## Candidates for a target maximum zone-centre phonon frequency without LO shift among crystals of four elements

The search covers 9 crystals of four elements. Target: a maximum zone-centre phonon frequency without LO shift of 351.5 cm⁻¹, tolerance 8.0 cm⁻¹. Each candidate is calculated separately with PET-OMAD-S+D3(BJ) in UPET 0.3.1. For each candidate, bulk modulus is already available from earlier calculations:

```
candidate    structure  bulk modulus (GPa)
Li2BiAsO6           R3               82.15
Al2In5SbAs6       Imm2               59.90
W2Mo2TeS7         P3m1               80.12
InAs3Se3S3         R3m               51.14
Al6SbAsP4           Cm               78.51
AlGaInAs3         Imm2               66.24
NaInCd2Se4       I-42m               44.55
Ga4InSb3As2      I-4m2               56.39
WMoTe2S2         P-6m2               77.56
```

Among crystals of four elements, bulk modulus and maximum zone-centre phonon frequency without LO shift mostly rise together in earlier results: a higher bulk modulus goes with a higher maximum zone-centre phonon frequency without LO shift. The search uses this. Starting with Ga4InSb3As2, the calculated maximum zone-centre phonon frequency without LO shift is 248.6 cm⁻¹. The result is below the target, so the next candidate has a higher bulk modulus: Al2In5SbAs6, at 59.90 GPa. It gives 350.4 cm⁻¹. This crystal is the one sought. The search is complete.